The aim is to find the strain along [100] under uniaxial stress that brings the band gap of TiSnPb2O6 (P4mm) to 3.78 eV, with a tolerance of 0.01 eV. Runs were done with GLLB-SC in GPAW. Geometries were taken from a previous relaxation with PBEsol. Calculations can be carried out at -3, -2, -1 and 0 % only.

A first calculation was made at 0 %, giving 3.83 eV. A result that is too high at the edge of the range leaves only one direction open. Accordingly, -1 % was chosen next, giving 3.81 eV. Moving in the same direction, a run at -3 % was made, since the last step did not go far enough. It yields 3.71 eV. From a straight line through the two most recent results, the target should be met near -1.6 %. The run was made at -2 %, the nearest possible setting, giving 3.78 eV. With this, the tolerance is satisfied and the search was stopped.